The aim is to locate the share of Ge replaced by Si for which the density of Ge (diamond) comes to 2.284 g/cm³ within 0.100 g/cm³, using PET-OMAD-S in UPET 0.3.1. We can run the calculation at 0, 25, 50, 87.5 and 100 % and at no other setting.

Starting at 87.5 %, the calculation yields 2.750 g/cm³.

That is higher than wanted. To find out in which direction to move, a second run was done at 100 %, with the result 2.325 g/cm³. That meets the target within the tolerance, so we can stop here.